Calculations with PBEsol (VASP) were run on one candidate after the other to find which of 12 crystals of space group Pm that contain silicon has a maximum atomic spin moment of 0.20 μB, with a tolerance of 0.03 μB. The density of states near the Fermi level of each candidate, known from earlier calculations, is listed in the following table.

```json
[
  {"candidate": "Co2Ru2Si3Ge", "DOS within 0.2 eV of the Fermi level (states/eV per atom)": 0.64},
  {"candidate": "V2CoPtSi4", "DOS within 0.2 eV of the Fermi level (states/eV per atom)": 0.49},
  {"candidate": "V3PtSi4", "DOS within 0.2 eV of the Fermi level (states/eV per atom)": 0.88},
  {"candidate": "NiPt2RuSi4", "DOS within 0.2 eV of the Fermi level (states/eV per atom)": 0.36},
  {"candidate": "VPt4Si3", "DOS within 0.2 eV of the Fermi level (states/eV per atom)": 0.60},
  {"candidate": "CoPd4PtSi3", "DOS within 0.2 eV of the Fermi level (states/eV per atom)": 0.47},
  {"candidate": "CoPd3Pt2Si3", "DOS within 0.2 eV of the Fermi level (states/eV per atom)": 0.52},
  {"candidate": "V3CoNi3Si", "DOS within 0.2 eV of the Fermi level (states/eV per atom)": 1.09},
  {"candidate": "VPdPt2Si2Ge2", "DOS within 0.2 eV of the Fermi level (states/eV per atom)": 0.56},
  {"candidate": "Co3IrSi4", "DOS within 0.2 eV of the Fermi level (states/eV per atom)": 0.43},
  {"candidate": "Co3IrSi3Ge", "DOS within 0.2 eV of the Fermi level (states/eV per atom)": 0.46},
  {"candidate": "Co3Pd3Si2Ge", "DOS within 0.2 eV of the Fermi level (states/eV per atom)": 0.80}
]
```

In earlier results for crystals of space group Pm that contain silicon, a higher density of states near the Fermi level usually came with a larger maximum atomic spin moment. Candidates were selected with this in mind.

1. Calculation starts with V3PtSi4, which gives 0.44 μB.
2. Too high. A crystal with a lower density of states near the Fermi level is chosen, Co3Pd3Si2Ge (0.80 states/eV per atom), and gives 1.05 μB.
3. Against the expectation from the density of states near the Fermi level, Co3Pd3Si2Ge moves the result away from the target, showing that other factors matter as well. As the value is above the target, NiPt2RuSi4 is chosen next for its lower density of states near the Fermi level of 0.36 states/eV per atom, and it gives 0.18 μB.

Because this result lies within the tolerance, this crystal is the one sought, identified after three runs.